# Crystals that contain antimony screened for a target minimum optical phonon frequency

There are 11 crystals that contain antimony to choose from. The aim is a minimum optical phonon frequency of 51.42 cm⁻¹, within 6.00 cm⁻¹. Candidates are calculated one after the other with PBEsol in Quantum ESPRESSO. For each candidate, the bulk modulus has already been calculated. We collect these values here.

```
candidate	bulk modulus (GPa)
Al3SbAs2 (I-4m2)	65.01
Al4SbAsP2 (Pmm2)	73.01
TiIrSb (half-Heusler)	172.79
ZnAlSbS (R3m)	57.22
SrCd2Sb2 (P-3m1)	43.06
CsHgSb (P6_3/mmc)	23.54
Li2TaSbO6 (R3)	141.25
Ca2AgSb (Heusler)	45.95
Al3GaSb4 (P-4m2)	53.71
AlIn4Sb5 (I-4m2)	44.68
NbCoSb (half-Heusler)	174.37
```

For crystals that contain antimony, earlier results indicate that the bulk modulus and the minimum optical phonon frequency tend to rise together. This informs which candidate to try.

We begin with NbCoSb. The result is 198.65 cm⁻¹.

Too high. We move to a lower bulk modulus and select Al3GaSb4, with 53.71 GPa. There the value is 51.43 cm⁻¹.

This is the crystal we were looking for.